## Looking for a crystal with a chosen change in volume per atom among germanium-doped crystals

Among 11 germanium-doped crystals, I searched for the one whose change in volume per atom is 1.54 %, with a tolerance of 0.06 %. I calculated the change in volume per atom for each candidate in turn using PBEsol in Quantum ESPRESSO 7.5. The table below lists the distance to the site's neighbours of each candidate, taken from earlier calculations.

| candidate | crystal structure | defect | mean distance to neighbours (Å) |
|---|---|---|---|
| GaIn5As5P | P3m1 | Ge-doped, cell of 36 atoms | 2.58 |
| AlNiF5 | Immm | Ge-doped, cell of 28 atoms | 1.80 |
| FeCo2Si | Heusler | Ge-doped, cell of 32 atoms | 2.44 |
| AlInAsP | Pmm2 | Ge-doped, cell of 24 atoms | 2.42 |
| Be2AlGaIr4 | R-3m | Ge-doped, cell of 32 atoms | 2.50 |
| CaFe2As2 | I4/mmm | Ge-doped, cell of 25 atoms | 2.31 |
| BaCd2P2 | P-3m1 | Ge-doped, cell of 30 atoms | 2.69 |
| Al2GaAs2P | P3m1 | Ge-doped, cell of 24 atoms | 2.45 |
| ScAl2GaO6 | R3 | Ge-doped, cell of 40 atoms | 2.06 |
| Sc2AlN3 | Immm | Ge-doped, −1.5% biaxial strain in the (001) plane, cell of 30 atoms | 2.09 |
| Zn2SiO4 | I-42d | Ge-doped, cell of 28 atoms | 1.76 |

My choice was guided by a trend in earlier results for germanium-doped crystals: those with a larger distance to the site's neighbours mostly have a smaller change in volume per atom.

My first calculation was for Ge-doped AlInAsP, with a result of 0.37 %.

This was too low, so I chose a crystal with a smaller distance to the site's neighbours next: Ge-doped ScAl2GaO6, whose distance to the site's neighbours is 2.06 Å. It gave 1.59 %.

That meets the target of 1.54 % within the tolerance, so this is the crystal I wanted, found after two runs.